Finding the strain along [100] under uniaxial stress at which Al3InAs2P2 (Pmm2) reaches a target minimum direct gap

At which strain along [100] under uniaxial stress does the minimum direct gap of Al3InAs2P2 (Pmm2) reach 1.97 eV, within 0.01 eV? Runs with HSE06@PBE in GPAW 26.7.0 answer this. The calculations start from structures already relaxed with r2SCAN. The choice is limited to -1.6, -0.8, 0, +0.8 and +1.6 %, since calculations are possible at these settings and at no others.

Starting at 0 %, the result is 2.03 eV. That is too high, and one run does not show which way to go, so a second run follows at -1.6 %. It gives 1.94 eV. A linear estimate puts the target at roughly -1.07 %, so the next run is at -0.8 %, the closest setting. It gives 1.99 eV. Between the adjacent settings -1.6 % and -0.8 % the result crosses 1.97 eV, but neither lands within the tolerance, so no available setting fits. The nearest result is 1.99 eV, from -0.8 %. A straight line through both results meets the target at roughly -1.12 %.